The question here is at which pressure the lattice parameter a of GaInSb2 (R3m) reaches 4.4703 Å, within 0.0100 Å. I answer it with calculations using PBEsol in VASP. For reference, the settings that can be run are 0, 2, 4 and 8 GPa. Values in between cannot be computed directly.

I start at 4 GPa, which gives 4.3569 Å. The value so far is too low. Since pressure usually shortens the lattice parameters, the next run moves to 2 GPa, which gives 4.4075 Å. A linear estimate from the last two points puts the target near −0.5 GPa. I run at 0 GPa, the closest setting, and get 4.4680 Å. This meets the target of 4.4703 Å within the tolerance, which ends the search.